Matching a wanted bulk modulus within crystals of space group C2/m that contain oxygen

The search covers 16 crystals of space group C2/m that contain oxygen. Target: a bulk modulus of 97.2 GPa, within 6.0 GPa. Each candidate is calculated in turn, with SevenNet-l3i5 in SevenNet. The volume per atom of every candidate is known from earlier calculations. It is listed below.

```json
[
  {"candidate": "Ca2ZrTiO6", "volume per atom (Å³)": 12.518},
  {"candidate": "Ba3CdFe2O6", "volume per atom (Å³)": 16.872},
  {"candidate": "TiV3O8", "volume per atom (Å³)": 10.425},
  {"candidate": "Mg3Zn2O5", "volume per atom (Å³)": 9.864},
  {"candidate": "LuY5Ta2O14", "volume per atom (Å³)": 13.356},
  {"candidate": "Mg5ZnSi2O10", "volume per atom (Å³)": 10.795},
  {"candidate": "Sr4NbAsO8", "volume per atom (Å³)": 15.246},
  {"candidate": "Ba2PbBiO6", "volume per atom (Å³)": 16.875},
  {"candidate": "Bi4AsBrO4", "volume per atom (Å³)": 20.347},
  {"candidate": "Li2MgGeO4", "volume per atom (Å³)": 9.179},
  {"candidate": "Nb8Ag2O21", "volume per atom (Å³)": 11.906},
  {"candidate": "GeO2", "volume per atom (Å³)": 11.309},
  {"candidate": "Mg4ZrGeO8", "volume per atom (Å³)": 11.515},
  {"candidate": "Lu2Si2O7", "volume per atom (Å³)": 12.701},
  {"candidate": "NaZr2BiO6", "volume per atom (Å³)": 17.123},
  {"candidate": "Ca2TiTeO6", "volume per atom (Å³)": 12.807}
]
```

For crystals of space group C2/m that contain oxygen, volume per atom and bulk modulus tend to move in opposite directions. Earlier results show a larger volume per atom mostly paired with a lower bulk modulus. This steers the choice.

The search starts with NaZr2BiO6. The result is 40.6 GPa. The result is too low. Next is LuY5Ta2O14, with a smaller volume per atom (13.356 Å³). It gives 140.6 GPa. A straight line through the last two results puts the target at a volume per atom of about 14.991 Å³. Of the remaining candidates, Sr4NbAsO8 comes nearest, at 15.246 Å³. It gives 93.8 GPa. This crystal meets the target of 97.2 GPa. The search stops.